We want to find the number of layers at which AuBr (P4_2/ncm) has a band gap of 3.670 eV, to within 0.020 eV, using PBE0@PBE calculations in GPAW 26.7.0. The geometries used here come from an earlier relaxation with r2SCAN+D3(BJ). Calculations are available only at the following settings: 1, 2, 3 and 4 layers.

At 4 layers, the first run gives 3.205 eV. The opening run was placed at the edge of the range of settings. Its result fell short of the target, which leaves only the settings on one side to explore. Moving to 3 layers gives 3.226 eV. Since the last step helped but fell short, we take a further step to 1 layer, which gives 3.669 eV. With that, the target is met within the tolerance, and the search ends.